For BaFe2P2 (I4/mmm), which pressure gives a lattice parameter a of 3.7528 Å, to within 0.0030 Å? Calculations with PBEsol, run in GPAW 26.7.0, will tell us. The runs are restricted to 0, 2.5, 5 and 10 GPa, and no other settings can be used.

A first run at 0 GPa yields 3.7882 Å. The value so far is too high. Since pressure usually shortens the lattice parameters, the next setting should be 2.5 GPa, which gives 3.7686 Å.

A straight line through the last two runs reaches the target at about 4.5 GPa. The nearest available setting is 5 GPa, which gives 3.7514 Å. As this falls within the tolerance, we stop the search, having made three runs in total.